The aim is the strain along [100] under uniaxial stress at which the volume per atom of Ti2CoCu (P4/mmm) comes to 13.19 Å³, within 0.01 Å³. The runs use PBEsol in the unnamed code. Calculations are available only at -2, -1, 0, +1 and +2 %.

Run one, at 0 %: 13.26 Å³.

The value so far is too high. Since stretching a crystal usually gives it more volume, the next run uses −2 %, which gives 13.19 Å³.

This matches the target within the tolerance. The search ends here, after two runs.